Screening crystals of space group P31m for a given band gap

Which of the 9 crystals of space group P31m has a band gap within 0.090 eV of 2.467 eV? I calculated the candidates in turn with PBE+D3(BJ), using CP2K 2026.2.

Earlier calculations provide the volume per atom for every candidate, as shown in the following table.

| candidate | volume per atom (Å³) |
|---|---|
| Si5SnC6 | 11.103 |
| Cd3Te2S | 31.448 |
| Hg6Te3SeS2 | 31.404 |
| Cd3Te2Se | 32.816 |
| Al3Ga3Sb3AsP2 | 24.878 |
| Al2GaB3P3N3 | 11.492 |
| Si5GeC6 | 10.546 |
| Al3Ga3Sb3As2P | 25.385 |
| Si5PbC6 | 11.373 |

Among crystals of space group P31m, a larger volume per atom has generally gone together with a smaller band gap in earlier results. The selection here is guided accordingly.

Starting with Al2GaB3P3N3, the result is 1.158 eV. Since the result is below the target, I chose a crystal with a smaller volume per atom, namely Si5GeC6 (10.546 Å³), which gave 2.421 eV. That matches the target of 2.467 eV, so this crystal is the one looked for.